I now ask what share of Br replaced by I brings the electronic permittivity of K4Br3Cl (Im-3m) to 2.885, allowing a tolerance of 0.020. To find out, I carried out a series of PBEsol calculations in the unnamed code. The available data are limited to the settings 0, 33.3, 66.7 and 100 %.

I started the search at 100 %, where the value comes out as 3.204. I began at one end of the range of settings, and the result there was too high. All remaining candidates lie on the opposite side, so the second run uses 66.7 %. It gives 3.098.

The last step went in the right direction but not far enough, so I moved further, to 33.3 %. This gives 2.996. Since the last change brought the value closer but not close enough, I went further, to 0 %, where the result is 2.898. With this result inside the tolerance, no further runs are needed. The search took four runs.

The following table gathers the runs described above in the order in which they were made.

```
share replaced (%)  electronic relative permittivity
100                                            3.204
66.7                                           3.098
33.3                                           2.996
0                                              2.898
```